We look for the share of Cl replaced by Br at which Y2PCl3 (P4/mmm) has a density of 3.72 g/cm³. A deviation of up to 0.05 g/cm³ is accepted. Each run is a PBEsol calculation with VASP 6.6.1. The list of possible settings is fixed: 0, 33.3, 66.7 and 100 %. Runs at other settings are not possible.

Starting point: 100 %. This gives 4.31 g/cm³. The opening run used one end of the settings. Its value is above what we want. Only the settings on one side can help now. With 33.3 %, the result is 3.70 g/cm³. This matches 3.72 g/cm³ within the tolerance. No further runs are needed. For exactly 3.72 g/cm³, interpolation gives a setting of about 35.5 %.